At which pressure does SiGeO4 (P6_3mc) attain a lattice parameter a of 5.37 Å, to within 0.01 Å? This was determined from PET-OMAD-S calculations performed with UPET. Calculations are available only at the following settings: 0, 5, 10 and 20 GPa.

At 0 GPa, the calculation gives 5.44 Å. Because pressure usually shortens the lattice parameters, a value that is too high indicates on which side the target lies. The next run was therefore made at 5 GPa and yielded 5.37 Å. With the target of 5.37 Å reproduced within the tolerance, the search is complete.